Among 11 crystals that contain scandium, we look for a transverse speed of sound of 1.96 km/s, allowing a tolerance of 0.10 km/s. The transverse speed of sound is computed with MACE-MPA-0 in MACE, one candidate at a time. As a guide, the known values of the mean atomic mass are listed below for each candidate.

```
candidate         mean atomic mass (u)
La2ScAlO6 (R-3)                  44.58
ScTlTeSe (R3m)                  113.98
Sc2AlN3 (Cm)                     26.49
ScAl2InS6 (R3)                   40.61
YSc8InN10 (P-1)                  35.17
Sc3InN4 (Pm-3m)                  38.21
Sc2TiInO6 (R3)                   34.86
ScInCu2O4 (P2/m)                 43.86
CsScPBr (R3m)                    72.19
Sc3In2N5 (R-3m)                  43.45
ScInO3 (Cm)                      41.55
```

For crystals that contain scandium, earlier results indicate that the transverse speed of sound is mostly lower when the mean atomic mass is higher. The search makes use of this.

We start with Sc3InN4, which gives 5.13 km/s. The value exceeds the target, so we turn to a higher mean atomic mass and calculate ScTlTeSe (113.98 u), which yields 1.77 km/s. This is too low, so a crystal with a lower mean atomic mass comes next: CsScPBr, whose mean atomic mass is 72.19 u. It gives 1.98 km/s. This crystal is therefore the one that was sought, and the search ends after three runs.